This brief seeks the biaxial strain in the (001) plane that brings the volume per atom of Mg2SiSnN4 (I-4) to 12.20 Å³ within 0.01 Å³, using PBEsol in VASP 6.6.1. No settings other than 0, +1, +2 and +3 % are available for calculation.

The first run, at +3 %, gives 12.36 Å³. Because stretching a crystal usually gives it more volume, a value that is too high points towards +1 %. That setting yields 12.27 Å³. A linear estimate from the last two runs puts the target near −0.6 %. The closest setting available, 0 %, gives 12.20 Å³. That is close enough to 12.20 Å³, and the search finishes here.